### Searching among films with (010) faces for a given surface energy

Task: among 14 films with (010) faces, find one with a surface energy of 0.76 J/m² ± 0.10 J/m². Each candidate is calculated separately with r2SCAN in VASP 6.6.1.

For every candidate, the mean nearest-neighbour distance is already available from previous calculations and is listed below.

| candidate | crystal structure | film | mean nearest-neighbour distance (Å) |
|---|---|---|---|
| ZrHf3N4(010) | C2/m | 6.4 Å | 2.16 |
| AlIn2AsP2(010) | Cm | 6.2 Å | 2.43 |
| TiSiO4(010) | Cmmm | 12.6 Å | 1.80 |
| Zn5HgTe6(010) | Cm | 13.0 Å | 2.63 |
| HfTiSi2(010) | P2_1/m | 7.4 Å | 2.49 |
| OsP2(010) | Pnnm | 8.8 Å | 2.25 |
| HfTi2CN2(010) | Imm2 | 6.5 Å | 2.11 |
| ZrHfN2(010) | C2/m | 6.3 Å | 2.13 |
| TiMoP2(010) | Imm2 | 6.6 Å | 2.44 |
| Cd3Te2Se(010) | Imm2 | 6.7 Å | 2.70 |
| Hf4CN3(010) | C2/m | 8.0 Å | 2.17 |
| AlIn2As3(010) | Imm2 | 12.6 Å | 2.52 |
| TiNiGe(010) | Pnma | 3.8 Å | 2.36 |
| AlGaInP3(010) | Cm | 3.9 Å | 2.32 |

The mean nearest-neighbour distance serves as a guide here, since earlier results for films with (010) faces show that a larger mean nearest-neighbour distance mostly comes with a lower surface energy.

TiSiO4(010) comes first and gives 1.18 J/m². Above the target. Next is HfTi2CN2(010), whose mean nearest-neighbour distance is larger at 2.11 Å, with a result of 1.66 J/m². With HfTi2CN2(010) the result moved the wrong way, which shows that the mean nearest-neighbour distance does not account for everything. Since that is too high, AlGaInP3(010), with a larger mean nearest-neighbour distance of 2.32 Å, is next. Result: 0.69 J/m². This crystal matches the target value 0.76 J/m², so the search stops after three runs.